The volume per atom of Y2C (R-3m) should come to 21.90 Å³, give or take 0.05 Å³. We vary the strain along [0001] under uniaxial stress and compute the volume per atom with PBEsol in the unnamed code. The available settings are -3, -1.5, 0, +1.5 and +3 %. No other settings can be run.

We start at +1.5 %. The result is 22.57 Å³. The current value is too high, and stretching a crystal usually gives it more volume. We therefore try -1.5 % and get 22.05 Å³.

A straight line through the last two points gives about -2.4 %. The nearest available setting is -3 %. It yields 21.80 Å³. We found no setting within the tolerance. The target of 21.90 Å³ lies between the values for -3 % and -1.5 %. Of these, -3 % is closer, at 21.80 Å³. Interpolating between the two gives roughly -2.4 %.